### KI (rock salt): search over pressure for a target band gap

Goal: a band gap of 6.383 eV (within 0.020 eV) for KI (rock salt), to be reached by adjusting the pressure. All runs used G0W0@PBE in ABINIT 10.8.3. The crystal structures had been relaxed with PBEsol before these calculations. Runs were possible only at 0, 1, 2 and 3 GPa.

The series began at 0 GPa, with a result of 6.052 eV. The first run had used a setting at one end of the range, and its result was too low. Only settings on one side were left, so 1 GPa came next. It gave 6.176 eV. From a straight line through the last two points, the target lay at about 2.7 GPa. At 3 GPa, the nearest available setting, the result was 6.389 eV. The search ended here, since the result was inside the tolerance. Total: three runs.